Search over biaxial strain in the (001) plane for a chosen maximum zone-centre phonon frequency without LO shift of MgO2 (Pa-3)

Using r2SCAN in the unnamed plane-wave code, I search for the biaxial strain in the (001) plane that gives MgO2 (Pa-3) a maximum zone-centre phonon frequency without LO shift of 920 cm⁻¹, with a tolerance of 2 cm⁻¹. Calculations can be run at -4.5, -3, -1.5 and 0 %, but not at values in between or beyond these.

My first run is at 0 % and gives 909 cm⁻¹. Because the first run, at the end of the range, gave a value that was too low, I could only move in one direction. I chose -3 % and obtained 932 cm⁻¹. From the last two runs, a linear estimate gives roughly -1.4 %. I use -1.5 %, as close as the settings allow, and get 921 cm⁻¹. The value is within the tolerance, which completes the search in three runs.